Calculations with PBEsol in GPAW were used to determine at which biaxial strain in the (10-10) plane the minimum direct gap of ScInN2 (R-3m) comes to 2.374 eV, within 0.020 eV. Each structure entered these calculations after a prior relaxation with PBE. Runs are available at -2, -1, 0, +1 and +2 % and at no other settings, which means the setting in question can only be one of these.

Starting at 0 %, the calculation gives 2.284 eV.
The result falls short of the target, and a second point is needed to tell which way to move. At -1 %, the value is 2.362 eV.
That is close enough to 2.374 eV to fall within the tolerance, and no further runs were needed.